## A search among crystals of space group P6_3mc for a chosen formation energy

In this section, 9 crystals of space group P6_3mc were searched for one with a formation energy of -0.514 eV/atom to within 0.060 eV/atom. The runs were made one after another with LDA in CP2K. Values of the volume per atom, known for each candidate from earlier work, are given in the table below.

| candidate | volume per atom (Å³) |
|---|---|
| GaInSeS | 24.440 |
| CaGaAsO | 18.145 |
| Al2TeSe | 27.055 |
| CaAlAsO | 17.781 |
| CsSnAs | 33.539 |
| MgZn2O3 | 11.597 |
| CaHgSO | 18.954 |
| CaInAsO | 20.350 |
| MoSeS | 18.209 |

Previous results had indicated that, among crystals of space group P6_3mc, a larger volume per atom usually meant a higher formation energy, and candidates were chosen with this in view.

The first crystal calculated was GaInSeS. Its formation energy came out at -0.592 eV/atom. The result fell short of the target, and a candidate with a larger volume per atom was chosen, Al2TeSe at 27.055 Å³. This gave -0.512 eV/atom. This result met the target of -0.514 eV/atom within the tolerance, so the crystal sought had been identified after two runs.